This search looks for a bulk modulus of 279.6 GPa, within 5.0 GPa, among 9 crystals that contain platinum. Each candidate is calculated in turn with MACE-MPA-0 in MACE.

The table gives the formation energy of the candidates, taken from earlier calculations.

\begin{tabular}{lr}
\hline
candidate & formation energy (eV/atom) \\
\hline
FeCoNi9Pt (P4mm) & -0.044 \\
MnFePdPt (Cmmm) & -0.139 \\
MnCoNi9Pt (P4mm) & -0.053 \\
Fe2Ni3Pt3 (C2/m) & -0.098 \\
Pt3Re (I4/mmm) & -0.033 \\
FeNi9PdPt (P4mm) & -0.036 \\
PtRhW6 (P4/mmm) & 0.052 \\
Fe3Ni2Pt (Pmma) & -0.109 \\
PdPtGe2 (Pmc2\_1) & -0.475 \\
\hline
\end{tabular}

Among crystals that contain platinum, those with a higher formation energy mostly have a higher bulk modulus, according to earlier results. The search uses this trend. The search begins with MnFePdPt. Its bulk modulus is 157.2 GPa. This falls short of the target. The next candidate has a higher formation energy. We choose PtRhW6, with 0.052 eV/atom, which yields 283.0 GPa. This crystal is therefore the one sought, and the search ends.